## The biaxial strain in the (0001) plane needed for a given in-plane stress of MnS (R-3m)

The aim is an in-plane stress of 1.2 GPa for MnS (R-3m), within 0.2 GPa, by changing the biaxial strain in the (0001) plane. Each setting was calculated with PBEsol, using VASP 6.6.1. Keep in mind that we can only run the calculations at -1.6, -0.8, +0.8 and +1.6 %, so the answer has to be one of those settings.

I started at +1.6 %, which gives 2.2 GPa.

The current result is too high, and more stretching needs more tensile stress. Putting those two together, the next setting to try was -0.8 %. It gave -1.1 GPa.

The last two points, joined by a straight line, hit the target at about +0.87 %. The nearest setting to that is +0.8 %, which comes out at 1.1 GPa.

That is within the tolerance, so the search stops here.